Tuning the volume per atom of ZnHgSe2 (P3m1) by biaxial strain in the (10-10) plane

Calculations with LDA in CP2K 2026.2 are used to find the biaxial strain in the (10-10) plane that gives ZnHgSe2 (P3m1) a volume per atom of 24.67 Å³, with a tolerance of 0.04 Å³. Runs are available at -1.6, -0.8, 0, +0.8 and +1.6 % and at no intermediate or further settings.

Starting at 0 %, the calculated value is 24.84 Å³. So far the result is too high. From physics, stretching a crystal usually gives it more volume. Accordingly, -0.8 % was run next, and it gave 24.66 Å³. This meets the target within the tolerance. The search stops here, with two runs made in total. The interpolated setting that gives exactly 24.67 Å³ is about -0.756 %.